This section searches 14 crystals that contain tantalum for a Young's modulus of 111.60 GPa ± 9.00 GPa. Calculations use SevenNet-0 in SevenNet 0.13.0, one candidate at a time.

Values of the volume per atom, known from earlier calculations, are:

| candidate | structure | volume per atom (Å³) |
|---|---|---|
| ErTaC2 | R-3m | 13.1 |
| TaNbCo6 | P4/mmm | 12.1 |
| TaNb3O8 | Pmmm | 12.2 |
| Cs2LuTa2O8 | P4/mmm | 17.7 |
| La2TaSbO8 | Cm | 14.0 |
| Ta2V2Si4As3P | I4mm | 15.2 |
| Ta2VCo6Ni3 | R3m | 11.8 |
| TaC | NiAs type | 11.8 |
| YTaO4 | P2_1 | 12.3 |
| ScTaO4 | Cmmm | 12.2 |
| TaMoN2 | Imm2 | 10.8 |
| TaNbVN3 | P-6 | 11.0 |
| Ta2NbC3 | Immm | 11.3 |
| LaLuTa2O8 | P-1 | 13.0 |

Earlier results for crystals that contain tantalum show that those with a larger volume per atom mostly have a lower Young's modulus. This guides the choice of candidates.

The search starts with TaNb3O8, which gives 186.39 GPa.

This is too high, so a crystal with a larger volume per atom is next: La2TaSbO8, with 14.0 Å³. It gives 155.04 GPa.

The value is too high. Ta2V2Si4As3P, whose volume per atom is larger at 15.2 Å³, is calculated next and gives 111.95 GPa.

The result matches 111.60 GPa, so this crystal is the one sought. The search ends after three runs.